To find the pressure that brings the mean nearest-neighbour distance of NiRuSi4 (R-3m) to 2.32 Å within 0.01 Å, runs with PET-OMat-S in UPET are made at several settings. Runs could be performed at 0, 3, 6 and 12 GPa and at no other settings.

The search begins at 0 GPa, which gives 2.38 Å.

Here the value was too high, and pressure usually brings the atoms closer together. The next setting chosen on that basis was 6 GPa, giving 2.35 Å.

A straight line through the last two runs reaches the target at about 12.0 GPa. The nearest available setting is 12 GPa, which gives 2.32 Å.

Since this is within the tolerance of the target value, the search was complete after three runs.